### Finding the pressure that gives TiB2 (P6/mmm) the wanted lattice parameter a

Task: find the pressure at which the lattice parameter a of TiB2 (P6/mmm) reaches 3.004 Å, within 0.001 Å. We answer this with MS2 calculations in VASP. The available settings are 0, 2.5, 5 and 7.5 GPa. No other values can be used.

At 0 GPa, the first run gives 3.011 Å. The current value is too high. Because pressure usually shortens the lattice parameters, the next setting is 5 GPa. This run gives 2.996 Å. From the last two runs, a straight line points to about 2.3 GPa. We use 2.5 GPa, the nearest available setting. The result is 3.004 Å. This is within the tolerance, so the search ends.